Among 11 crystals of the CsCl type, one is sought whose band gap equals 7.439 eV within 0.100 eV. Each candidate is calculated in turn with G0W0@PBE in ABINIT 10.8.3. All structures had first been relaxed using PBE, and these calculations start from the relaxed geometries.

Each candidate's mean atomic mass is known beforehand and appears in the following table.

| candidate | mean atomic mass (u) |
|---|---|
| CsI | 130 |
| KCl | 37 |
| CsCl | 84 |
| RbF | 52 |
| RbCl | 60 |
| CsBr | 106 |
| RbAu | 141 |
| CsH | 67 |
| KI | 83 |
| RbI | 106 |
| NaCl | 29 |

For crystals of the CsCl type, earlier results show a general trend: where the mean atomic mass is higher, the band gap is mostly smaller. This trend guides the choice.

The calculation for KCl, the first candidate, gives 7.618 eV.

The result lies above the target, so the search turns to RbF, whose mean atomic mass of 52 u is higher. Its calculated value is 9.141 eV.

The value for RbF runs against the expected trend and lies further from the target. Other factors besides the mean atomic mass play a part, and the search continues. Since the result is above the target, a crystal with a higher mean atomic mass is chosen next. This is KI, whose mean atomic mass is 83 u, and its result is 5.089 eV.

A linear estimate from the last two results suggests a mean atomic mass of roughly 65 u. The closest remaining candidate is CsH (67 u), which yields 4.387 eV.

With CsH, the result moves away from the target rather than toward it. The mean atomic mass is evidently not all that counts, and further candidates are needed. Since the result is below the target, a crystal with a lower mean atomic mass is chosen next. This is RbCl, whose mean atomic mass is 60 u, and its result is 7.513 eV.

That result is within the tolerance, so this is the crystal that was sought.